We want to find the strain along [100] under uniaxial stress at which NiO (P4_2/mmc) attains a transverse strain of −0.25 %, to within 0.05 %. This is done with a series of calculations using PBE in the unnamed code. A run is possible at each of -2, -1, +1 and +2 %, and these are the only settings we can use.

The first run, at −1 %, gives 0.23 %. The result up to this point is too high. It is known that a crystal that is stretched in one direction usually shrinks across it, so the setting has to be shifted accordingly, and with +2 % the calculation gives −0.45 %. A linear estimate from the last two runs places the target at roughly +1.1 %, so the next run is at the nearest available setting, +1 %. It gives −0.23 %. Since this is within the tolerance, no further runs are needed, and the search ends after three runs.